Finding the biaxial strain in the (0001) plane that gives NiAs (NiAs type) the wanted Fermi velocity

We want to find the biaxial strain in the (0001) plane at which NiAs (NiAs type) has a Fermi velocity of 5.21 ×10⁵ m/s, within 0.01 ×10⁵ m/s. The runs are done with LDA in SIESTA. Keep in mind that calculations are available only at 0, +0.75, +1.5 and +2.25 %, so the answer has to be one of these settings.

Starting at 0 %, we find 5.40 ×10⁵ m/s. Result of the first run, at an extreme setting: too high. Settings on one side are therefore excluded, and +0.75 % is run next. It gives 5.28 ×10⁵ m/s. A linear estimate from the last two points puts the target near +1.19 %. We take the closest setting, +1.5 %, and obtain 5.20 ×10⁵ m/s. That is within the tolerance, which ends the search after three runs.